Using LDA in PySCF, I calculate the effective electron mass of one candidate at a time, looking among 8 crystals that contain potassium for a value of 0.852 mₑ within 0.020 mₑ. The crystal structures were relaxed beforehand with PBEsol. Known band gaps from earlier calculations, one per candidate:

```
candidate  structure  band gap (eV)
K3AuO          Pm-3m           0.39
K3IO           Pm-3m           1.00
K2PdBr4       P4/mmm           1.07
K3BrO          Pm-3m           0.73
KZr2BiO6      P4/mmm           1.87
KHf2BiO6      P4/mmm           1.91
K2PdBr3Cl       Amm2           1.10
K2PdCl4       P4/mmm           1.30
```

For crystals that contain potassium, earlier results show band gap and effective electron mass mostly rising together: a larger band gap usually means a larger effective electron mass. I pick candidates accordingly.

The search begins with K3AuO, with an effective electron mass of 0.314 mₑ. Too low. I pick K2PdBr3Cl, with a larger band gap of 1.10 eV, and get 0.755 mₑ. Fitting a straight line to the last two results gives a band gap of about 1.26 eV. The nearest candidate left is K2PdCl4, at 1.30 eV, which gives 0.943 mₑ. Outcome: no match. By my results and the rule guiding the search, the wanted band gap lies between 1.10 eV and 1.30 eV. None of the candidates I have not yet tried falls inside those bounds. The closest was K2PdCl4, at 0.943 mₑ.